**Matching a required density within crystals of space group I-4m2**

Which of 10 crystals of space group I-4m2 has a density of 6.14 g/cm³, to within 0.20 g/cm³? Each candidate is calculated in turn with PET-OMAD-S in UPET. The candidates are listed below with their mean atomic mass, which is already known.

```
candidate	mean atomic mass (u)
PtGe	133.9
HfNiRuSi2	78.9
Si3Ge2C	40.3
AlSnBrN2	50.7
Si5Sn	43.2
Ga3SbN2	59.8
SnBi2Te4	149.6
Al2BP3	26.3
LiIn2BiSe2	100.6
Cd3Te2Se	111.9
```

The choice is guided by earlier results for crystals of space group I-4m2: in these, the density is mostly higher where the mean atomic mass is higher.

The first calculation, for Si5Sn, gives a density of 3.24 g/cm³.

The result falls short of the target, so a crystal with a higher mean atomic mass is needed. HfNiRuSi2, with 78.9 u, gives 9.27 g/cm³.

On a linear estimate, the target corresponds to a mean atomic mass near 60.4 u. Among the remaining crystals Ga3SbN2 is closest, at 59.8 u, and its result is 6.15 g/cm³.

This crystal is therefore the one that was looked for, and no further candidates need checking.